**Adjusting the density of Ta2WMoS8 (Cm) by varying the biaxial strain in the (001) plane**

In this example we ask at which biaxial strain in the (001) plane the density of Ta2WMoS8 (Cm) reaches 6.79 g/cm³, within 0.01 g/cm³. We answer the question with calculations using PBE+D3(BJ) in the unnamed plane-wave code. It should be kept in mind that runs are possible at 0, +0.8, +1.6 and +2.4 % and at no other settings.

To begin with, we try 0 %, and the result is 6.87 g/cm³.

The value so far is too high. We know that stretching a crystal usually lowers its density, so the next setting to try is +0.8 %. It gives 6.79 g/cm³. This is within the tolerance of the target, so the search ends here after two runs.